This search goes through 14 crystals of three elements to find a maximum instantaneous d-shell moment of 0.88 μB, within 0.04 μB. We calculate the maximum instantaneous d-shell moment with PBEsol+DMFT in w2dynamics 1.1.5 on the bands of Quantum ESPRESSO 7.5 for one crystal at a time. The crystal structures come from an earlier relaxation with r2SCAN. DMFT describes the paramagnet at 600 K.

Earlier calculations provide the following values of the maximum lasting d-shell moment for the candidates.

| candidate | structure | max. lasting moment of a d shell (μB) |
|---|---|---|
| CaMnO2 | Pmmn | 4.859 |
| TiAl3Ni2 | P-3m1 | 0.151 |
| Zr6NiGe2 | P-62m | 0.047 |
| MgZr2Ti | P4/mmm | 0.083 |
| Zr2Nb4C3 | P-3m1 | 0.104 |
| ZrNiO3 | R-3 | 1.877 |
| Ca2Ni2O5 | P4/mmm | 0.511 |
| Al2Ru3Mo3 | R32 | 0.115 |
| Nb6InSn | Pm-3 | 0.198 |
| Ti3MoSi2 | Fmm2 | 0.132 |
| TiNiSi4 | R-3m | 0.137 |
| VGaO3 | R3c | 1.954 |
| BaPdSe3 | P6_3/mmc | 0.000 |
| Ta2Al3Co | R-3m | 0.245 |

To choose among the candidates, the search uses what earlier results show for crystals of three elements, namely that a larger maximum lasting d-shell moment mostly comes with a larger maximum instantaneous d-shell moment. Starting with Nb6InSn, we find a maximum instantaneous d-shell moment of 1.75 μB. This is too high, so the next candidate has a smaller maximum lasting d-shell moment: BaPdSe3, with 0.000 μB. It gives 0.88 μB. The crystal thus fulfils the condition, and the search ends after two runs.